Which of 9 crystals that contain indium has a mean nearest-neighbour distance of 2.27 Å, within 0.04 Å? To find out, the mean nearest-neighbour distance was calculated for one candidate after another with r2SCAN in VASP 6.6.1.

The mean atomic mass was already available for all the candidates and is listed below.

```
candidate,structure,mean atomic mass (u)
In2Ru,P4/mmm,110.24
AlIn3N4,Pm-3m,53.43
ScInN2,I4_1/amd,46.95
AlIn4As5,Imm2,86.09
In2BiSb3,P-6m2,133.98
SrVInO4,I4mm,45.34
GaInCd4O6,P2/m,60.85
In4As3N,P-43m,87.26
InBi2,P6/mmm,177.59
```

For crystals that contain indium, earlier results suggest that a higher mean atomic mass usually goes with a larger mean nearest-neighbour distance. This trend helped to decide which candidate to try next.

First, AlIn4As5 was calculated, and the result is 2.57 Å. The value is above the target, so the next candidate has a lower mean atomic mass. This is AlIn3N4 (53.43 u), which gives 2.27 Å. Since this is within the tolerance, the search ended here with the crystal that was being looked for, having needed two runs.